## Finding the biaxial strain in the (10-10) plane that gives Fe2Ni (CdI2 type) the wanted density

The task is to find out at which biaxial strain in the (10-10) plane the density of Fe2Ni (CdI2 type) equals 8.154 g/cm³, within 0.010 g/cm³, using calculations with MEAM in LAMMPS. For this question, the runs are limited to -0.75, 0, +0.75 and +1.5 %. Other settings cannot be computed here.

At −0.75 %, the first calculation gives 8.185 g/cm³. The value so far is too high. Since stretching a crystal usually lowers its density, the next run uses 0 %, and it gives 8.125 g/cm³. No setting hits the target of 8.154 g/cm³. It falls between the results for −0.75 % and 0 %, which sit next to each other, yet both miss by more than the tolerance. The nearest result comes from 0 %: 8.125 g/cm³. Drawing a straight line between the two gives an estimate of about −0.36 %.